The question addressed is which strain along [001] under uniaxial stress brings the Fermi velocity of ZrTiN2 (P4/mmm) to 7.00 ×10⁵ m/s, within 0.01 ×10⁵ m/s. Answers are obtained from PBE calculations carried out in GPAW. Within this study, a crystal can be evaluated at -0.5, 0, +0.5 and +1 % only.

A first calculation is made at +1 % and returns 6.95 ×10⁵ m/s. The first run lay at the limit of the available settings, and its value is too low. Of the settings left, 0 % is taken next. The result is 7.06 ×10⁵ m/s. The last two results, joined by a straight line, point to about +0.55 %. Calculation at the nearest available setting, +0.5 %, returns 7.00 ×10⁵ m/s. This agrees with the target of 7.00 ×10⁵ m/s within the tolerance, and the search ends after three runs.

The complete set of runs, arranged in the order in which they were made, is given in the table below.

| strain (%) | mean Fermi velocity (×10⁵ m/s) |
|---|---|
| 1 | 6.95 |
| 0 | 7.06 |
| 0.5 | 7.00 |